# Screening films that contain carbon for a target ionisation energy

Using PBEsol in Quantum ESPRESSO 7.5, I went through 9 films that contain carbon one at a time to find one with an ionisation energy of 3.3 eV, allowing 0.1 eV. Before these runs, the structures had already been relaxed with PBE.

I started from the band gap values that earlier calculations had produced for the candidates:

```
candidate        crystal structure              film  band gap (eV)
Li3LaSeC(11-20)               P3m1             8.1 Å            1.1
CO2(100)                  P4_12_12             4.1 Å            4.7
CaSc2CO2(100)               I4/mmm             3.9 Å            0.6
SiC(110)               zinc blende  10.8 Å, H-capped            1.7
PbCO3(010)                    Pnma            10.5 Å            3.4
TiSiC2(11-20)                  R3m             9.6 Å            0.7
In2CS(11-20)                   R3m             7.7 Å            0.5
In2TeC(11-20)                  R3m             8.0 Å            0.6
Al2CS(11-20)                   R3m             8.6 Å            0.6
```

For films that contain carbon, a larger band gap had mostly gone with a higher ionisation energy in earlier results. I chose candidates with that in mind.

I started with CaSc2CO2(100), which gave 2.4 eV.

Since the value was too low, I went for Li3LaSeC(11-20), with a larger band gap of 1.1 eV. It came out at 3.3 eV.

The result was within the tolerance, so the search among the crystals ended here after two runs.